# Finding the strain along [0001] under uniaxial stress that gives WMoN2 (P3m1) a chosen maximum zone-centre phonon frequency without LO shift

We want the maximum zone-centre phonon frequency without LO shift of WMoN2 (P3m1) to equal 709.3 cm⁻¹, within 3.0 cm⁻¹. The setting we vary is the strain along [0001] under uniaxial stress. Each run is a PBEsol calculation in the unnamed code. Only the following settings can be chosen for a run: 0, +0.75, +1.5 and +2.25 %.

At +0.75 %, the first calculation yields 729.0 cm⁻¹. This value is too high. One run does not tell us which way to go. So we make a second run at +2.25 %, which gives 703.1 cm⁻¹. The target lies between the results at +0.75 % and +2.25 %. So we try +1.5 %, which lies between them. It gives 716.7 cm⁻¹. We are left with two neighbouring settings, +1.5 % and +2.25 %. Their results enclose the target, 709.3 cm⁻¹. Still, neither is close enough. The best we have is +2.25 %, which gives 703.1 cm⁻¹. A linear estimate puts the target at about +1.91 %.

The next table repeats each run from the steps above. The rows follow the order of the runs.

<table>
<tr><th>strain (%)</th><th>max. phonon at Γ, no LO shift (cm⁻¹)</th></tr>
<tr><td>0.75</td><td>729.0</td></tr>
<tr><td>2.25</td><td>703.1</td></tr>
<tr><td>1.5</td><td>716.7</td></tr>
</table>